### Screening crystals of space group I2_12_12_1 for a target volume per atom

Using PET-MAD-S 1.6 in UPET, candidates from 14 crystals of space group I2_12_12_1 are calculated one after another to find a volume per atom of 21.8 Å³, within 0.3 Å³.

For every candidate, the known mean atomic mass is given in the following table.

| candidate | mean atomic mass (u) |
|---|---|
| Zn3Sn2PbAs5P | 87 |
| CdSiSbAs | 84 |
| BeGeAsP | 47 |
| InAgIN | 91 |
| GaInSbP | 84 |
| GaCuTeSe | 85 |
| MgSiSbAs | 62 |
| SbNO | 51 |
| ZnSnAsP | 72 |
| InAgTeS | 96 |
| GeSeS | 61 |
| GaCuTeS | 73 |
| GaCuAsBr | 72 |
| ScAlGa2P4 | 42 |

Among crystals of space group I2_12_12_1, a higher mean atomic mass has mostly gone with a larger volume per atom in earlier results. The choice of candidates follows this trend.

The search opens with GaCuTeS, which gives 22.7 Å³.

The value lies above the target, so the search turns to a lower mean atomic mass and takes ZnSnAsP, at 72 u. This gives 23.9 Å³.

Contrary to expectation, the value for ZnSnAsP is further from the target, showing that the mean atomic mass is not the only factor. The search continues from here. Since the result is above the target, the next candidate has a lower mean atomic mass. The choice is GeSeS (61 u), which gives 26.2 Å³.

Against the rule of thumb, GeSeS takes the result further from the target. The mean atomic mass alone does not decide, and the search goes on. With the result too high, ScAlGa2P4 is chosen for its lower mean atomic mass of 42 u. It yields 21.8 Å³.

This crystal is the one the search was looking for, found after four runs.